Calculations with LDA in VASP 6.6.1 are carried out at several values of the strain along [010] under uniaxial stress until the density of AlGaIn2Sb4 (Pmm2) lies within 0.005 g/cm³ of 5.494 g/cm³. Calculations are available at the following settings only: -2, -1, 0, +1 and +2 %.

The first calculation, at +2 %, yields 5.420 g/cm³. Given that stretching a crystal usually lowers its density, a value that is too low points towards +1 %. The run at that setting gives 5.445 g/cm³.

Drawing a straight line through the two latest results gives roughly -1.0 %. The run is made at -1 %, the nearest available, and returns 5.494 g/cm³. This falls within the tolerance of the target, so the search ends.